Finding the biaxial strain in the (0001) plane that gives LuScO3 (P3m1) a chosen mean nearest-neighbour distance

The aim here is a mean nearest-neighbour distance of 2.143 Å for LuScO3 (P3m1), to within 0.001 Å, by adjusting the biaxial strain in the (0001) plane. Each trial is a calculation with PBEsol in VASP. It helps to keep in mind that the calculations cover just 0, +0.8, +1.6 and +2.4 %, and nothing beyond these settings.

At 0 %, the starting point, the result is 2.137 Å. The value so far is too low. Since stretching a crystal usually moves its atoms apart, the next setting to try is +0.8 %, on the side this points to. It gives 2.143 Å. This result is within the tolerance, which brings the search to an end.